It was to be determined at which biaxial strain in the (0001) plane the mean nearest-neighbour distance of Zn2Cd2SeS3 (P3m1) comes to 2.3979 Å within 0.0020 Å. Calculations were performed with UPET 0.3.1 at the PET-OMAD-S level. Calculations can be performed only at the following settings: -3, -1.5, 0, +1.5 and +3 %.

Initially, 0 % was used, and 2.4065 Å was obtained. So far the result is too high. It is known that stretching a crystal usually moves its atoms apart. Accordingly, -3 % is chosen as the next setting, and 2.3890 Å is obtained.

A straight line through the last two runs reaches the target at about -1.5 %. The nearest available setting, -1.5 %, was used next and gave 2.3979 Å. The tolerance is met, and the search is concluded with three runs in total.